At what biaxial strain in the (010) plane does the volume per atom of BaSrZr2O6 (Imm2) come to 14.012 Å³, within 0.030 Å³? This is settled by calculations with SevenNet using SevenNet-l3i5+D3(BJ). It should be kept in mind that the available settings are limited to -3, -2, -1 and 0 %.

The opening run is made at 0 % and returns 14.625 Å³. The result so far was too high, and since stretching a crystal usually gives it more volume, the next run used −1 %, which gave 14.420 Å³. Drawing a straight line through the last two points suggests roughly −3.0 %, so the run is made at the nearest setting, −3 %, which yields 14.029 Å³. The result is therefore close enough to the target, and the search concluded after three runs.